Which of 8 crystals that contain scandium has a band gap of 4.90 eV, within 0.20 eV? Calculations with r2SCAN in the unnamed code answer this, one candidate at a time.

As a starting point, the following table lists the shortest interatomic distance for each candidate, as known from earlier calculations.

```
candidate            shortest distance (Å)
ScAl3 (Cu3Au type)                   2.889
ScCl3 (ReO3 type)                    2.482
Cs2NaScCl6 (Fm-3m)                   2.494
KScMo2O8 (P-3m1)                     1.721
RbScS2O8 (P-3m1)                     1.446
NaScTl2F6 (Fm-3m)                    2.019
ScAgSe2 (P-3m1)                      2.724
ScAl2 (cubic Laves)                  2.672
```

Earlier results for crystals that contain scandium show that those with a larger shortest interatomic distance mostly have a smaller band gap. This guides the choice among the candidates.

The first candidate is ScAgSe2, whose band gap comes out as 0.98 eV.

Being too low, this points towards a smaller shortest interatomic distance. The candidate KScMo2O8, with a shortest interatomic distance of 1.721 Å, gives 4.11 eV.

On a linear estimate from the last two results, the target corresponds to a shortest interatomic distance of roughly 1.468 Å. The closest remaining candidate is RbScS2O8, at 1.446 Å, which yields 4.75 eV.

That agrees with 4.90 eV within the tolerance, so this crystal is the one we were looking for.